At what biaxial strain in the (0001) plane does the mean nearest-neighbour distance of K2TaNbO6 (R3m) come to 2.0837 Å, within 0.0008 Å? Calculations with PBE in GPAW answer this. The available settings are limited to 0, +1.5, +3 and +4.5 %.

Starting at +4.5 %, the result is 2.0793 Å.

The value from the first run, made at one end of the range of settings, is too low. The remaining candidates all lie on one side of it. Taking +1.5 % next, we get 2.0898 Å.

A linear estimate from the last two runs points to about +3.2 %. The nearest setting we can use is +3 %, and it gives 2.0843 Å.

The result falls within the tolerance, so the search is finished after three runs.